# Locating the biaxial strain in the (11-20) plane at which Zr2HfV2N5 (R-3m) reaches a target mean nearest-neighbour distance

Target: a mean nearest-neighbour distance of 2.1725 Å for Zr2HfV2N5 (R-3m), within 0.0006 Å. Variable: biaxial strain in the (11-20) plane. Method: PET-MAD-S 1.6 in UPET 0.3.1. Runs are available only at 0, +1.5, +3 and +4.5 %.

At 0 % the result is 2.1702 Å.

The value is too low. Since stretching a crystal usually moves its atoms apart, the next setting is +1.5 %, which gives 2.1723 Å. This meets the target of 2.1725 Å within tolerance, so no further runs are needed.